Reaching a target volume per atom for BaZr2PbO6 (Pmm2) by adjusting the strain along [001] under uniaxial stress

In this example we search for a value of the strain along [001] under uniaxial stress. At that value, the volume per atom of BaZr2PbO6 (Pmm2) should be 15.041 Å³, give or take 0.006 Å³. We use PET-OMat-S in UPET 0.3.1 for every run. Keep in mind that only a few settings are available. They are -0.5, 0, +0.5 and +1 %.

Our starting point is 0 %. There the calculation gives 15.078 Å³. The current value is too high. Here the physics helps, since stretching a crystal usually gives it more volume. The next setting is therefore -0.5 %. It gives 15.040 Å³. This result is within the tolerance. No more runs are needed. The runs also allow an interpolation. It puts the setting for exactly 15.041 Å³ at about -0.487 %.